### Target density for BiSbTeSe2 (R3m), varying the biaxial strain in the (0001) plane

For BiSbTeSe2 (R3m), the biaxial strain in the (0001) plane is varied until the density is 7.31 g/cm³ within 0.01 g/cm³. Each run is an LDA calculation in CP2K. The settings open to us are limited to -1.5, -0.75, 0, +0.75 and +1.5 %.

The first run, at 0 %, gives 7.27 g/cm³.

Current result too low, and stretching a crystal usually lowers its density, so the search moves to -0.75 %. Result: 7.32 g/cm³. The search ends with this run, as the result lies within the tolerance.